Searching crystals of space group Pmn2_1 for a given band gap

This entry searches 12 crystals of space group Pmn2_1 for one with a band gap of 3.58 eV, within 0.10 eV. Each candidate is calculated in turn with G0W0@PBE in VASP 6.6.1. The structures used here come from an earlier relaxation with PBE. The mean atomic mass of each candidate is already known and listed below.

```
candidate,mean atomic mass (u)
GaAlN2,31.18
GaInP2,61.62
Ga2SeS,62.62
RuAsP,68.99
Al2SeS,41.25
Al2SbAs,62.66
OsAsP,98.71
InAlN2,42.45
GaInN2,53.14
SnSiO4,35.13
Al3AsP2,36.30
AuHO2,57.49
```

The choice here is guided by earlier results for crystals of space group Pmn2_1, where a higher mean atomic mass has mostly come with a smaller band gap. The first crystal calculated is AuHO2. Its band gap is 3.03 eV. Since the result is below the target, a crystal with a lower mean atomic mass comes next. InAlN2, at 42.45 u, gives 1.85 eV. With InAlN2, the result went the wrong way. The mean atomic mass alone does not decide the outcome, and the search carries on. To bring the value up, a crystal with a lower mean atomic mass is needed. GaAlN2, with a mean atomic mass of 31.18 u, gives 4.11 eV. A linear estimate based on the last two results gives a mean atomic mass of about 33.82 u. Since SnSiO4 is nearest among those left, at 35.13 u, it is calculated next and gives 3.57 eV. That matches 3.58 eV within the tolerance, so this crystal is the one sought, found after four runs.